Among 12 films that contain selenium, the aim is to find a crystal with an ionisation energy of 5.73 eV, within 0.05 eV. Each candidate is calculated in turn, using PBEsol in VASP 6.6.1. As a starting point, the workflow draws on earlier calculations of the mean nearest-neighbour distance, listed here for every candidate.

```
candidate         crystal structure    film  mean nearest-neighbour distance (Å)
ZnHgSeS(11-20)                 P3m1   4.0 Å                               2.3537
Cd4Te2SeS(010)                   Cm   4.4 Å                               2.5652
Bi3SbTe3Se3(010)                 Cm   8.5 Å                               2.7357
Pb2SeS(100)                  P4/nmm   6.4 Å                               2.6930
Sn4PbTe4Se(100)              I4/mmm   4.4 Å                               2.9144
MgZnSeS(11-20)                 P3m1  10.0 Å                               2.3745
GeSb2Se4(11-20)                R-3m   3.8 Å                               2.5099
Bi2Sb2Te5Se(010)                 Cm   4.3 Å                               2.7609
Cd3TeSeS(100)                  Imm2   4.4 Å                               2.5426
ZnAlAsSe(11-20)                 R3m   4.0 Å                               2.3886
BiSbSe3(010)                     Cc  14.9 Å                               2.6846
TlCuSe2(110)                  I-42d   6.2 Å                               2.4000
```

In earlier results for films that contain selenium, crystals whose mean nearest-neighbour distance is larger mostly have an ionisation energy that is lower, which serves as a guide for the selection.

For BiSbSe3(010), the first crystal calculated, the ionisation energy is 4.84 eV. Since the result lies below the target, a crystal with a smaller mean nearest-neighbour distance is taken next: MgZnSeS(11-20), at 2.3745 Å, which gives 6.02 eV. Following a straight line through the previous two results, the target should lie at a mean nearest-neighbour distance near 2.4507 Å. Of the crystals not yet calculated, TlCuSe2(110) (2.4000 Å) is closest, giving 5.00 eV. This is too low, so the next candidate should have a smaller mean nearest-neighbour distance. The choice is ZnAlAsSe(11-20), whose mean nearest-neighbour distance is 2.3886 Å, and it gives 5.76 eV. The result matches the target of 5.73 eV within the tolerance, so the search stops with this crystal.